## Matching a wanted band gap within crystals that contain germanium

Which of these 12 crystals that contain germanium comes to a band gap of 1.24 eV, within 0.20 eV? Each is calculated in turn with SCAN using VASP. The geometries come from an earlier relaxation with PBEsol.

For every candidate, the mean atomic mass is known in advance:

\begin{tabular}{lrr}
\hline
candidate & structure & mean atomic mass (u) \\
\hline
SrGeCO & P3m1 & 47.1 \\
Ge3Sn3N8 & Imm2 & 49.0 \\
Si14GeSn & P-42m & 36.5 \\
MgGeO3 & R32 & 29.0 \\
Sr4CdHgGe2 & R-3m & 101.1 \\
Zn2Cd2GeSn3O12 & R3 & 48.8 \\
NbGe2Sb & R3m & 90.0 \\
Si3GeO8 & Pmmm & 23.7 \\
Si4Ge4PbC & Cm & 62.2 \\
Si5GeN8 & I-4 & 23.2 \\
Si3GeC2 & Cmc2\_1 & 30.2 \\
Pd3PtSi2Ge2 & Pm & 89.5 \\
\hline
\end{tabular}

The choice of candidate follows a pattern seen earlier for crystals that contain germanium. Where the mean atomic mass is higher, the band gap is mostly smaller.

The calculation for Si3GeO8, the first candidate, gives 4.65 eV.

The result is above the target. We turn to Pd3PtSi2Ge2, whose mean atomic mass is higher at 89.5 u, and obtain 0.00 eV.

To raise the result, we choose Si4Ge4PbC, whose mean atomic mass of 62.2 u is lower. The calculation gives 0.00 eV.

Since the value falls short of the target, SrGeCO follows, with a lower mean atomic mass of 47.1 u. It yields 1.14 eV.

The search stops here, since this crystal meets the requirement. It took four runs.